At what biaxial strain in the (001) plane does the in-plane stress of C (diamond) reach -19.579 GPa, within 2.000 GPa? We answer this with WC calculations in SIESTA. Pick from -1.6, -0.8, +0.8 and +1.6 %. Those are the only settings we can run.

First run: at +1.6 %, we get 17.021 GPa.

The last value was too high. Since more stretching needs more tensile stress, the right move is toward -0.8 %. The result there is -9.216 GPa.

Draw a straight line through the last two results. It hits the target near -1.75 %. We run at -1.6 %, the closest setting we have, and get -19.052 GPa.

That falls within the tolerance. We are done after three runs.